**Which of the crystals of space group I4mm has the wanted transverse speed of sound?**

Among 12 crystals of space group I4mm, we want one whose transverse speed of sound is 3.6 km/s, within 0.1 km/s. The transverse speed of sound comes from MACE-MPA-0+D3(BJ) calculations in MACE, one crystal at a time.

We already know the mean nearest-neighbour distance of every candidate from earlier calculations:

| candidate | mean nearest-neighbour distance (Å) |
|---|---|
| Ba2Ca2BiAsS | 2.96 |
| Ti2SnPbO6 | 1.98 |
| Y2Sc4InN7 | 2.23 |
| Y4Cu4SeS3O4 | 2.31 |
| Ac4BrCl3O4 | 2.71 |
| ScBiTeO2 | 2.39 |
| Y2BiSb3Br2O8 | 2.33 |
| YSc7In4N12 | 2.24 |
| Sc3AlGaN5 | 2.13 |
| SrLi2TaNbO7 | 2.04 |
| Sr3HfGeO7 | 2.10 |
| BaLaGaO4 | 2.16 |

We use a trend from earlier results. In crystals of space group I4mm, a larger mean nearest-neighbour distance usually comes with a lower transverse speed of sound. First we calculate ScBiTeO2. Its transverse speed of sound is 2.2 km/s. This is too low. So we pick a crystal with a smaller mean nearest-neighbour distance: SrLi2TaNbO7, with 2.04 Å. It gives 3.6 km/s. The search ends here, after two runs. This is the crystal we looked for.